Determination of the biaxial strain in the (001) plane that gives CaS (rock salt) a specified volume per atom

This memo describes a search for the biaxial strain in the (001) plane at which CaS (rock salt) has a volume per atom of 22.467 Å³, with a tolerance of 0.060 Å³. The calculations use PBEsol in ABINIT. Calculations are available only at the following settings: 0, +0.8, +1.6 and +2.4 %.

The starting point is +1.6 %. The result there is 22.955 Å³. With the result too high, the next setting is chosen on the side indicated by physics: stretching a crystal usually gives it more volume. The run at 0 % returns 22.356 Å³.

The results at 0 % and +1.6 % lie on either side of the target. A run at +0.8 %, between them, gives 22.655 Å³. No setting is found. The target of 22.467 Å³ falls between the results of 0 % and +0.8 %, which are adjacent settings, and neither is within the tolerance. The result for 0 %, 22.356 Å³, is the closer of the two. Linear interpolation gives about +0.30 % as the setting that would meet the target.